Biaxial strain in the (001) plane and the volume per atom of PbO2 (rutile)

The target was a volume per atom of 14.700 Å³, within 0.030 Å³, for PbO2 (rutile), to be reached by choosing the biaxial strain in the (001) plane. The calculations were done with r2SCAN in VASP. No runs were possible at settings other than 0, +1, +2 and +3 %.

The search began at 0 %, which gave 14.183 Å³.

The value so far was too low. Since stretching a crystal usually gives it more volume, the next run used +1 %, which gave 14.344 Å³.

From the last two runs, a linear estimate placed the target near +3.2 %. The closest setting that could be used was +3 %, where the value was 14.699 Å³.

Since this lay within the tolerance, the search was complete.